## Finding the biaxial strain in the (001) plane at which ZnSe (zinc blende) reaches the wanted volume per atom

At which biaxial strain in the (001) plane does the volume per atom of ZnSe (zinc blende) come to 22.25 Å³, within 0.03 Å³? We answer this with r2SCAN+D3(BJ) calculations in VASP 6.6.1. Calculations can be run at -1.5, -0.75, 0, +0.75 and +1.5 % and at no other settings.

Starting at 0 % gives 22.39 Å³.

It is known that stretching a crystal usually gives it more volume. With the value too high, the next setting is -1.5 %, and it gives 22.11 Å³.

The last two runs, joined by a straight line, point to about -0.75 %. The nearest setting available is -0.75 %, which gives 22.25 Å³.

This is close enough to the target, and the search ends after three runs.